We want to know the biaxial strain in the (0001) plane for which the in-plane stress of GaAlN2 (P3m1) comes to 12.08 GPa within 1.00 GPa. Calculations with PBEsol, carried out in VASP, will tell us. You are limited to the settings -3, -1.5, +1.5 and +3 %, and no runs can be made at values in between.

As a starting point we take +1.5 %, and the result is 6.28 GPa.

Our current result is too low, and we know that more stretching needs more tensile stress. This tells us which side of the range to search, and the next run, with +3 %, gives 11.84 GPa. This result is within the tolerance, which completes the search.